Tuning the minimum direct gap of MgCd2O3 (P3m1) by thickness of a film with (11-20) faces

The thickness of a film with (11-20) faces is sought at which the minimum direct gap of MgCd2O3 (P3m1) comes to 2.6 eV, to within 0.1 eV. Runs use HSE06 with VASP 6.6.1. The crystal structures were relaxed beforehand with PBE. Calculations are available only at 3.5, 5.2, 7 and 8.7 Å.

A first calculation at 7 Å yields 2.4 eV.
The value lies below the target, and a probe at 5.2 Å follows to find the direction. It returns 2.6 eV.
The result lies within the tolerance, and the search stops here.